### Adjustment of biaxial strain in the (001) plane to reach the required mean nearest-neighbour distance of Cd3Te2S (Cm)

At which biaxial strain in the (001) plane does the mean nearest-neighbour distance of Cd3Te2S (Cm) come to 2.632 Å, within 0.002 Å? Calculations with Stillinger-Weber in LAMMPS 22 Jul 2025 answer this. The accessible settings are limited to -2.4, -1.2, 0, +1.2 and +2.4 %.

A first calculation at 0 % returns 2.643 Å. Value so far: too high. Known behaviour: stretching a crystal usually moves its atoms apart. Next setting: -1.2 %, result 2.633 Å. This satisfies the tolerance, so no further runs are needed. Total: two runs.